Of 11 crystals of three elements, one with a mean nearest-neighbour distance of 2.1269 Å, within 0.0300 Å, is sought. Each candidate is calculated in turn with SevenNet-0 in SevenNet. Each candidate, with its mean atomic mass, which is already known:

```
candidate,structure,mean atomic mass (u)
HfGeSe4,I4_1/a,95
WMoC2,P-6m2,76
Ni3RuSi2,P-3m1,56
MnInNi2,P4/mmm,72
ScInO3,P3m1,42
MgGeN2,P3m1,31
ZrWN,P3m1,96
BaLiH3,cubic perovskite,29
Rb2BrF,P4/mbm,67
Li2SiO3,Cmc2_1,15
CoNiSi4,Imma,38
```

Earlier results for crystals of three elements show that those with a higher mean atomic mass mostly have a larger mean nearest-neighbour distance. This guides the choice among the candidates. Starting with MgGeN2, the mean nearest-neighbour distance comes out as 1.8931 Å. Since the last result is too low, the next candidate has a higher mean atomic mass: Ni3RuSi2, at 56 u, giving 2.3760 Å. A straight line through the last two results puts the target at a mean atomic mass of about 43 u. Nearest among those left: ScInO3 (42 u), which gives 2.1378 Å. This meets the target of 2.1269 Å, so the search ends with this crystal.